**In4SbP3 (P-43m): finding the share of P replaced by As that gives a wanted density**

We looked for the share of P replaced by As at which the density of In4SbP3 (P-43m) comes to 5.622 g/cm³, allowing a tolerance of 0.030 g/cm³. Each run used PBEsol in VASP 6.6.1. Bear in mind that we can only look at 0, 33.3, 66.7 and 100 %, since those are the settings for which runs can be done here.

Starting from 0 %, the first result is 5.076 g/cm³. The first run sat at one end of the available settings and its value came out too low. That leaves only the settings on one side, so the next run uses 66.7 %, which gives 5.444 g/cm³.

A straight-line estimate through the last two runs lands at about 99 %. Since 100 % is the nearest available setting, that was run next, giving 5.608 g/cm³. The search is finished: the result lies within the tolerance, reached in three runs.